### Picking a crystal from the crystals of space group R3m that contain antimony by its bulk modulus

I want to find which of 11 crystals of space group R3m that contain antimony has a bulk modulus of 43.96 GPa, within 1.00 GPa. I calculate the bulk modulus for one candidate at a time with PBE in VASP.

Listing the mean nearest-neighbour distance of each candidate, taken from calculations done before:

```json
[
  {"candidate": "Al2SbAs", "mean nearest-neighbour distance (Å)": 2.542},
  {"candidate": "Ga5SbAs4", "mean nearest-neighbour distance (Å)": 2.504},
  {"candidate": "Sb7As", "mean nearest-neighbour distance (Å)": 2.852},
  {"candidate": "NaSbSeS", "mean nearest-neighbour distance (Å)": 2.855},
  {"candidate": "In5SbAsP3", "mean nearest-neighbour distance (Å)": 2.624},
  {"candidate": "Bi3Sb5", "mean nearest-neighbour distance (Å)": 2.984},
  {"candidate": "Al3Ga2SbAs4", "mean nearest-neighbour distance (Å)": 2.502},
  {"candidate": "AlGa3InSb5", "mean nearest-neighbour distance (Å)": 2.708},
  {"candidate": "Ga4SbAsP2", "mean nearest-neighbour distance (Å)": 2.438},
  {"candidate": "Al4SbAs3", "mean nearest-neighbour distance (Å)": 2.505},
  {"candidate": "Zr2Co2SbP", "mean nearest-neighbour distance (Å)": 2.464}
]
```

Previous results for crystals of space group R3m that contain antimony link a larger mean nearest-neighbour distance with a lower bulk modulus in most cases, and I choose the next candidate with that in mind. I started with In5SbAsP3 and got 50.68 GPa. That is too high, so next is a crystal with a larger mean nearest-neighbour distance: Sb7As, at 2.852 Å. It gives 34.35 GPa. A straight line through the last two results puts the target at a mean nearest-neighbour distance of about 2.718 Å. Among those left, AlGa3InSb5 comes nearest (2.708 Å), and it gives 43.39 GPa. This is within tolerance, so the search ends here after three runs.